We want to find the biaxial strain in the (110) plane at which CdTe (rock salt) has an in-plane stress of -0.6 GPa, give or take 0.1 GPa. To find it, we run AM05 calculations in Quantum ESPRESSO 7.5. The available settings are limited to -1.5, -0.75, +0.75 and +1.5 %.

Our first try is at +0.75 %, which gives 0.6 GPa. Our current value is too high, and more stretching needs more tensile stress. The search therefore moves to -1.5 %, which gives -1.3 GPa.

From a straight line through the previous two runs, the estimate is about -0.67 %. The next run is at -0.75 %, as near to it as we can get, giving -0.6 GPa. This lies within the tolerance around the target of -0.6 GPa, and the search stops after three runs.

All the runs from this section are collected in the following table, in the order in which they were done.

| strain (%) | in-plane stress (GPa) |
|---|---|
| 0.75 | 0.6 |
| -1.5 | -1.3 |
| -0.75 | -0.6 |